We search 12 crystals of three elements for a band gap of 2.87 eV, within 0.20 eV, calculating one candidate at a time with TASK in VASP 6.6.1. Structural relaxation was done separately, with r2SCAN, before these calculations. The table below gives the known mean atomic mass of every candidate.

```json
[
  {"candidate": "MgZnO2", "structure": "P3m1", "mean atomic mass (u)": 30.42},
  {"candidate": "LaAlO3", "structure": "R-3c", "mean atomic mass (u)": 42.78},
  {"candidate": "LiNbO3", "structure": "P4mm", "mean atomic mass (u)": 29.57},
  {"candidate": "GaIn2Bi3", "structure": "I-4m2", "mean atomic mass (u)": 154.38},
  {"candidate": "CaCd3F8", "structure": "Pm-3m", "mean atomic mass (u)": 44.11},
  {"candidate": "TaZn2N3", "structure": "C2/m", "mean atomic mass (u)": 58.96},
  {"candidate": "Mn3MoO6", "structure": "R-3", "mean atomic mass (u)": 35.68},
  {"candidate": "AlGa4Sb5", "structure": "I-4m2", "mean atomic mass (u)": 91.47},
  {"candidate": "Ga2In5P7", "structure": "R3m", "mean atomic mass (u)": 66.45},
  {"candidate": "Cd3HgO4", "structure": "Pm-3m", "mean atomic mass (u)": 75.23},
  {"candidate": "TlCuSe2", "structure": "I-42d", "mean atomic mass (u)": 106.47},
  {"candidate": "MnCr3Ga2", "structure": "Amm2", "mean atomic mass (u)": 58.40}
]
```

Earlier results for crystals of three elements show that those with a higher mean atomic mass mostly have a smaller band gap. This trend guides the choice of candidates.

Starting with TaZn2N3, the result is 1.72 eV. The value is too low, so we turn to Mn3MoO6, whose mean atomic mass is lower at 35.68 u. Its result is 0.54 eV. The result for Mn3MoO6 moved away from the target, against the rule of thumb, so the mean atomic mass is not all that counts. The search continues. Being below the target, this calls for a lower mean atomic mass. LiNbO3, at 29.57 u, gives 2.94 eV. This crystal satisfies the tolerance and is the one looked for, and the search concludes after three runs.